Among 10 crystals of space group P4/mmm, we seek one whose density is 6.5 g/cm³ within 0.2 g/cm³, calculating candidates one by one with r2SCAN in the unnamed code. The mean atomic mass of each candidate is already known and listed below.

```
candidate,mean atomic mass (u)
BaSrPb2O6,73.5
LuGa5Co,83.2
TiMo5,87.9
Ti3Ru2W,88.3
Ti4Al5Ag,43.4
GeSnPb2Se4,115.2
InAlN2,42.5
BaZrAl2O6,37.9
La3Ti2AlO9,45.6
KLaZr2O6,45.6
```

The choice is guided by earlier results for crystals of space group P4/mmm: in these, a higher mean atomic mass mostly comes with a higher density. For BaZrAl2O6, the first candidate, the result is 6.0 g/cm³. The next candidate, La3Ti2AlO9, has a higher mean atomic mass of 45.6 u, chosen because the last result was too low. Its result is 6.4 g/cm³. This is the crystal sought, and the search ends.